This search covers 14 crystals that contain lanthanum. The goal is a maximum zone-centre phonon frequency without LO shift of 422 cm⁻¹, within 30 cm⁻¹. Candidates are calculated one at a time with SevenNet-l3i5 in SevenNet.

The table below lists the volume per atom of each candidate from earlier calculations.

```
candidate   structure  volume per atom (Å³)
NaLaTi2O6      P4/mmm                 11.96
LaGa3B4O12        R32                 10.25
LaYAl2Se6         R32                 23.89
LaAl2BiO6      P4/mmm                 11.01
CaLaScO4         I4mm                 15.27
La3ScO          Pm-3m                 26.43
LiLaTi2O6      P4/mmm                 11.85
CaLaSn2O6         R32                 14.17
LaTi2BiO6      P4/mmm                 12.40
La2MgSiO6      P4/mmm                 11.32
La2TiNiO6      P4/mmm                 12.19
La2CdSiO6         R-3                 12.76
LaLu2YO6           Pm                 14.06
CsLaP2O7       P4/mmm                 12.54
```

We know something about crystals that contain lanthanum from earlier results. When their volume per atom rises, their maximum zone-centre phonon frequency without LO shift mostly falls. So a candidate with a larger volume per atom likely has a lower maximum zone-centre phonon frequency without LO shift.

The first calculation is for LaAl2BiO6. It gives 681 cm⁻¹.

This is too high. So we pick a crystal with a larger volume per atom: CaLaSn2O6, with 14.17 Å³. It gives 427 cm⁻¹.

This is the crystal we were looking for. The search stops here.